### Screening of crystals of four elements for a given Young's modulus

Calculations with MACE-MPA-0 in MACE 0.3.16 are used to find which of 11 crystals of four elements has a Young's modulus of 51.3 GPa to within 7.0 GPa, treating one candidate at a time.

The volume per atom of each candidate is known from earlier calculations and is listed below.

| candidate | volume per atom (Å³) |
|---|---|
| ZnPb2Se2S (Cm) | 29.1 |
| Ba2AlSbO6 (Fm-3m) | 13.2 |
| Cu2AgAuSn2 (P4/mmm) | 18.8 |
| Si3GeSnC5 (C222_1) | 11.9 |
| Ga2In2SbP3 (Cmm2) | 25.8 |
| Sc4AlGaAs6 (P3m1) | 27.3 |
| La2CrNiO6 (Fm-3m) | 11.9 |
| Al3InCd2O8 (Cm) | 11.8 |
| ZrHfMo2O8 (C222) | 14.2 |
| Pd3PtSiGe3 (Pm) | 16.1 |
| GaInCo2Cu2 (P-6m2) | 13.5 |

In earlier results for crystals of four elements, the volumes per atom and Young's moduli mostly move in opposite directions: a larger volume per atom goes with a lower Young's modulus. The search draws on this.

The first candidate is GaInCo2Cu2, with a calculated Young's modulus of 124.9 GPa. Because the result lies above the target, the choice falls on a crystal with a larger volume per atom, namely Pd3PtSiGe3 (16.1 Å³). The calculated value is 118.6 GPa. This is above the target, so a crystal with a larger volume per atom is taken next. The choice is Cu2AgAuSn2, whose volume per atom is 18.8 Å³, and it gives 48.2 GPa. This result, 48.2 GPa for Cu2AgAuSn2, satisfies the target, and the search concludes.